Question: at which strain along [100] under uniaxial stress does the volume per atom of Al3InAs2P2 (Pmm2) reach 23.555 Å³, within 0.020 Å³? Calculations with PBE in VASP answer it. Runs are available only at -1.6, -0.8, 0, +0.8 and +1.6 %.

Starting at 0 % gives 23.465 Å³.

The value so far is too low. Since stretching a crystal usually gives it more volume, the next setting is +0.8 %. It gives 23.557 Å³.

That is close enough to 23.555 Å³. Search done after two runs.

Exactly 23.555 Å³ would lie at about +0.783 %, interpolated between runs.